Calculations with PBEsol in the unnamed code are used to identify which of 10 crystals that contain titanium reaches a density of states near the Fermi level of 0.689 states/eV per atom, within 0.010 states/eV per atom, by taking the candidates one at a time. The volume per atom of every candidate is already known from earlier calculations, as the following table shows.

| candidate | structure | volume per atom (Å³) |
|---|---|---|
| TiNb2MoN4 | P3m1 | 10.159 |
| SrHfTi2O6 | P4/mmm | 11.330 |
| TiAu4 | I4/m | 16.523 |
| ZrHfTi2N4 | Pmmm | 10.588 |
| ZrHfTi2N4 | Cmmm | 10.586 |
| TiSi | NiAs type | 14.588 |
| Ti3CrMoN5 | I4mm | 9.250 |
| TiIn2Ag | P3m1 | 20.183 |
| ScTiN2 | R-3m | 10.083 |
| TiMoN2 | R3m | 11.742 |

For crystals that contain titanium, earlier results suggest that the volume per atom and the density of states near the Fermi level tend to rise together: a larger volume per atom mostly comes with a higher density of states near the Fermi level. This guides the choice of candidates.

1. We start with TiIn2Ag, for which the calculation gives 0.743 states/eV per atom.
2. That result is too high, so a crystal with a smaller volume per atom comes next: TiSi, whose volume per atom is 14.588 Å³. It gives 0.577 states/eV per atom.
3. The result falls short of the target. We therefore choose TiAu4, with its larger volume per atom of 16.523 Å³, and the calculation gives 0.685 states/eV per atom.

For TiAu4 we obtain 0.685 states/eV per atom, close enough to 0.689 states/eV per atom, so the search is complete after three runs.